The share of Au replaced by Cd at which YAuSn (P6_3mc) reaches a target lattice parameter a

The question here is which share of Au replaced by Cd sets the lattice parameter a of YAuSn (P6_3mc) to 4.761 Å, within 0.004 Å, and we answer it with PET-OMat-S calculations in UPET. Calculations are possible at 0, 8.33, 16.67 and 25 % and at no intermediate or further settings.

A first calculation at 0 % gives 4.708 Å. A first result below the target at the outermost setting leaves only one direction open. The search therefore turns to 8.33 % and finds 4.727 Å. Drawing a straight line through the last two results, we expect the target at about 23.2 %. The nearest setting, 25 %, yields 4.768 Å. The target lies between the results at 8.33 % and 25 %, so we try 16.67 %, which lies between them, and obtain 4.750 Å. The search ends without a match. Between 16.67 % and 25 % the results pass 4.761 Å, but neither is close enough. The best of them is 25 %, which gives 4.768 Å. Interpolating linearly between the two results gives roughly 21.8 % for the target.